### Looking among crystals that contain phosphorus for a given maximum zone-centre phonon frequency without LO shift

The question is which of 10 crystals that contain phosphorus has a maximum zone-centre phonon frequency without LO shift of 229 cm⁻¹, within 10 cm⁻¹. We calculate the maximum zone-centre phonon frequency without LO shift one candidate at a time, with PBEsol in the unnamed code.

From earlier calculations we already know the bulk modulus of every candidate. They are collected here.

| candidate | structure | bulk modulus (GPa) |
|---|---|---|
| In2SbP | R3m | 51.5 |
| ZnAlPSe | R3m | 75.7 |
| Al2GaIn2P5 | R3m | 77.1 |
| Al6SbAs3P2 | P3m1 | 72.1 |
| MgSnAsP | R3m | 50.2 |
| B3SbAsP | Cm | 135.2 |
| In6PN5 | P31m | 118.8 |
| YP | rock salt | 91.8 |
| In4SbP3 | R3m | 58.1 |
| Ba2Ag2BiP | P-6m2 | 47.0 |

Earlier results for crystals that contain phosphorus show that those with a higher bulk modulus mostly have a higher maximum zone-centre phonon frequency without LO shift, and this guides the choice.

1. For Al2GaIn2P5, the first candidate, the maximum zone-centre phonon frequency without LO shift is 446 cm⁻¹.
2. Since the value is too high, we pick a candidate with a lower bulk modulus. That is MgSnAsP, at 50.2 GPa, which yields 380 cm⁻¹.
3. The result exceeds the target. Next comes Ba2Ag2BiP, with a lower bulk modulus of 47.0 GPa, and it gives 166 cm⁻¹.

The search closes here without finding the crystal. From what we have computed, and from the rule that steered us, its bulk modulus ought to lie between 47.0 GPa and 50.2 GPa. There is, however, no remaining candidate in that range. Of everything tried, Ba2Ag2BiP came closest, with 166 cm⁻¹.